**Locating the strain along [001] under uniaxial stress that yields a desired transverse strain for Fe9CoPdPt (Pm)**

For Fe9CoPdPt (Pm), we vary the strain along [001] under uniaxial stress until the transverse strain matches -0.35 % to within 0.05 %, calculated with EAM in LAMMPS. The accessible settings are restricted to -1.6, -0.8, +0.8 and +1.6 %.

The first run, at +0.8 %, gives -0.25 %. +1.6 % is chosen next because the value is too high and a crystal that is stretched in one direction usually shrinks across it. This run gives -0.49 %. The target of -0.35 % is bracketed by the neighbouring settings +0.8 % and +1.6 %, and no setting lies in between. Of the two, +0.8 % comes closer with -0.25 %, still outside the tolerance. Linear interpolation suggests about +1.13 %.